The aim was to find the pressure at which the mean nearest-neighbour distance of IrMoO6 (P4/mmm) reached 1.882 Å, within 0.003 Å. This was determined by calculations with PBE in CP2K. The calculations were restricted to 0, 5, 10 and 20 GPa, and no other settings were available.

The search began at 20 GPa, where the result was 1.846 Å.

The current value was too low, and because pressure usually brings the atoms closer together, the search turned to the side this implied. At 5 GPa the result was 1.882 Å. The value was within the tolerance, so the search concluded after two runs.